We search 10 crystals of two elements for a band gap of 2.29 eV within 0.20 eV, computing one candidate at a time with HSE06+D3(BJ)-ATM in the unnamed plane-wave code. Before these calculations, another method, PBEsol, relaxed the structures. The table below lists the mean atomic mass of every candidate, which is already known.

```
candidate,structure,mean atomic mass (u)
PtP2,Pa-3,86
RuAs2,Pnnm,84
ZnO,wurtzite,41
MgO,wurtzite,20
Sc2O3,Pbcn,28
PtAs2,Pa-3,115
Al2O3,Pbcn,20
PtBi2,Pa-3,204
AuCl,I4_1/amd,116
SrCl2,fluorite,53
```

Past results for crystals of two elements guide the search. In these crystals a higher mean atomic mass mostly means a smaller band gap.

You start with Al2O3, which gives 7.41 eV. The result lies above the target. You move to a higher mean atomic mass and pick AuCl (116 u), which yields 2.32 eV. That matches the target of 2.29 eV, and the search ends after two runs.